## Target density: a search through crystals that contain selenium

Target: a density of 7.774 g/cm³, within 0.100 g/cm³. Candidates: 10 crystals that contain selenium. Each is calculated in turn with PBEsol in VASP.

For each candidate, the mean atomic mass is already known. It is given below.

| candidate | structure | mean atomic mass (u) |
|---|---|---|
| Na2Au2TeSe | P4mm | 107.75 |
| MgZn2CdSe4 | Pm | 72.92 |
| Bi2TeSe | R-3m | 156.13 |
| Zn4TeSeS2 | P-4m2 | 66.53 |
| Zn3CdSe4 | P-43m | 78.05 |
| Cu3Ag2Se4 | P-43m | 80.25 |
| Pb4Te2SeS | Pmmm | 149.38 |
| Mg4Te3Se | P-43m | 69.87 |
| ZnHgSiSe2S2 | P-4 | 73.73 |
| Hf3TiSe8 | Cmmm | 101.26 |

Among crystals that contain selenium, a higher mean atomic mass mostly goes with a higher density. Earlier results show this. The search uses it as a guide.

The first candidate is Bi2TeSe. Its density comes out as 8.817 g/cm³.

Since the value is too high, Pb4Te2SeS follows. Its mean atomic mass of 149.38 u is lower. The calculation gives 8.136 g/cm³.

The value lies above the target. So the next candidate should have a lower mean atomic mass. Na2Au2TeSe is chosen, at 107.75 u. Its result is 7.862 g/cm³.

The condition is fulfilled by this crystal. No further candidates are examined.